This report covers a search for the pressure that gives Hf2CoNi2Si4 (Imm2) a density of 7.929 g/cm³ within 0.040 g/cm³, based on PET-MAD-S 1.6 calculations in UPET 0.3.1. The available settings are limited to 0, 2.5, 5 and 10 GPa, and no runs are possible in between.

A first run at 0 GPa gives a value of 7.793 g/cm³. Status: the value is too low. It is known that pressure raises the density. Setting 5 GPa lies on the side this indicates, and its result is 8.073 g/cm³. By a linear estimate the target lies at about 2.4 GPa. The nearest setting, 2.5 GPa, is run next and gives 7.934 g/cm³. The search ends here, since the result is close enough to the target. Total: three runs.